Find the pressure for which the Fermi velocity of Sn (I4_1/amd) is 12.38 ×10⁵ m/s, to within 0.06 ×10⁵ m/s. The Fermi velocity comes from PBE calculations in VASP. The available settings are 0, 2, 4, 6 and 8 GPa. There are no runs at any other setting.

At 2 GPa, the result is 12.73 ×10⁵ m/s. That is too high, and one run does not tell us which way to go. So a second run at 0 GPa: it gives 12.35 ×10⁵ m/s. This lies within the tolerance of the target, and the search is done.